# Search over biaxial strain in the (11-20) plane for a given density of Li2TaNbO6 (R-3)

For Li2TaNbO6 (R-3), we look for the biaxial strain in the (11-20) plane at which the density equals 6.034 g/cm³ within a tolerance of 0.020 g/cm³. The answer is found by running PET-MAD-S 1.6 calculations in UPET 0.3.1 at several settings. The settings available for runs are -4.5, -3, -1.5 and 0 %, and each run uses exactly one of them.

At -3 %, the starting point, the calculation yields 6.295 g/cm³. The value so far was too high, and since stretching a crystal usually lowers its density, the search moved to -1.5 %, which gave 6.160 g/cm³.

According to a linear estimate based on the last two runs, the target is reached at about -0.1 %. The nearest available setting is 0 %, where the result is 6.030 g/cm³. This meets the target of 6.034 g/cm³ within the tolerance, and the search stopped after three runs in total.